# Screening crystals with the fluorite structure for a target lattice parameter a

For 12 crystals with the fluorite structure I look for a lattice parameter a of 6.603 Å, allowing 0.200 Å. The lattice parameter a is calculated in VASP with PBE, one candidate after another. The mean atomic mass of each candidate is already known and is listed below.

\begin{tabular}{lr}
\hline
candidate & mean atomic mass (u) \\
\hline
SbC2 & 48.6 \\
NbTe2 & 116.0 \\
LuH2 & 59.0 \\
InSb2 & 119.4 \\
MnCd2 & 93.3 \\
CsBr2 & 97.6 \\
PbTe2 & 154.1 \\
MoTe2 & 117.0 \\
SiO2 & 20.0 \\
CrO2 & 28.0 \\
ReBr2 & 115.3 \\
CsIn2 & 120.8 \\
\hline
\end{tabular}

I choose candidates with the help of earlier results for crystals with the fluorite structure: in these, the mean atomic mass and the lattice parameter a mostly rise together, so a higher mean atomic mass points to a larger lattice parameter a. I start with CrO2 and obtain 4.711 Å. Too low. I therefore pick MnCd2, whose mean atomic mass is higher at 93.3 u, and obtain 6.491 Å. This crystal fits 6.603 Å, and it ends the search after two runs.